**Finding a target formation energy among crystals of space group P4mm**

We search 14 crystals of space group P4mm for a formation energy of -2.4377 eV/atom, within 0.0900 eV/atom. The calculations use r2SCAN+rVV10 in VASP 6.6.1. One candidate is done at a time.

The mean atomic mass of each candidate is already known:

| candidate | mean atomic mass (u) |
|---|---|
| MgCd2Sn3O6 | 58.4 |
| MgSnO3 | 38.2 |
| MgPbO2 | 65.9 |
| BaSrPb2O6 | 73.5 |
| MgGeO3 | 29.0 |
| ZnCdGeO3 | 49.7 |
| In2SbP | 95.6 |
| NaTiO3 | 23.8 |
| MgSn5Se6 | 91.0 |
| GePbSe2 | 109.4 |
| MgZn2Sn3O6 | 50.6 |
| LaFeO3 | 48.6 |
| CdSnS2 | 73.8 |
| CrTeO6 | 34.4 |

Earlier results for crystals of space group P4mm show a trend. Those with a higher mean atomic mass mostly have a higher formation energy. This guides the choice.

First candidate: MgSnO3, giving -2.0312 eV/atom. Since the result is too high, the next candidate has a lower mean atomic mass. This is NaTiO3, with 23.8 u. Its result: -2.4198 eV/atom. That is close enough to -2.4377 eV/atom. This crystal is the answer.